Search over pressure for a target elastic constant C12 in ZnS (wurtzite)

We want to know the pressure at which ZnS (wurtzite) has an elastic constant C12 of 93.89 GPa, to within 3.00 GPa. The runs below were done with PBEsol in Quantum ESPRESSO. Results can be looked up for the settings 0, 4, 8 and 16 GPa, but not for any intermediate setting.

The first run, at 0 GPa, gives 60.64 GPa. The first run was made at an extreme setting, and the result was below the target. Only one side of the range is left to try. With 8 GPa the value is 95.23 GPa. The result lies within the tolerance, and no further runs are needed. Between the runs, the value should pass exactly 93.89 GPa at about 7.69 GPa, judging by interpolation.